Target: band gap of 0.74 eV ± 0.10 eV among 14 crystals that contain strontium. Candidates are calculated one by one with PBEsol in GPAW. Each candidate's formation energy is already known from earlier calculations, as listed below.

| candidate | formation energy (eV/atom) |
|---|---|
| SrTiO3 (R3m) | -3.24 |
| Sr2TaAlO6 (Fm-3m) | -3.15 |
| SrTi2PbO6 (I4mm) | -2.80 |
| SrZrO3 (Cmcm) | -3.39 |
| SrTiCuH6 (F-43m) | -0.04 |
| BaSrZrGeO6 (F-43m) | -2.87 |
| SrReH9 (P6_3/mmc) | -0.32 |
| Sr4ZrHf2TiO12 (P4/m) | -3.35 |
| SrPdPt (Imma) | -0.72 |
| Sr2TiSnO6 (I4/m) | -2.78 |
| SrGeCO (R3m) | 0.20 |
| BaSrHfSnO6 (P2/m) | -2.86 |
| Sr3As2 (Fdd2) | -1.01 |
| Sr2FeH6 (Fm-3m) | -0.58 |

Earlier results for crystals that contain strontium show that those with a higher formation energy mostly have a smaller band gap. This guides the choice of the next candidate. First candidate: SrTiCuH6, band gap 0.00 eV. Below target. Next is SrPdPt, with a lower formation energy of -0.72 eV/atom: 0.00 eV. Too low, so a crystal with a lower formation energy is next: Sr3As2 (formation energy -1.01 eV/atom). It gives 0.73 eV. This crystal is the one that was looked for, and the search ends.